Search over biaxial strain in the (001) plane for a target density of MoSi2 (I4/mmm)

At which biaxial strain in the (001) plane does the density of MoSi2 (I4/mmm) reach 6.39 g/cm³, within 0.02 g/cm³? Calculations with PET-OMat-S in UPET are used to find it. Calculations are limited to -2, -1, 0, +1 and +2 %.

Run 1, at 0 %: 6.21 g/cm³.

Because stretching a crystal usually lowers its density, a value that is too low calls for a move toward -2 %. That run gives 6.40 g/cm³. This is within the tolerance, and the search ends after two runs.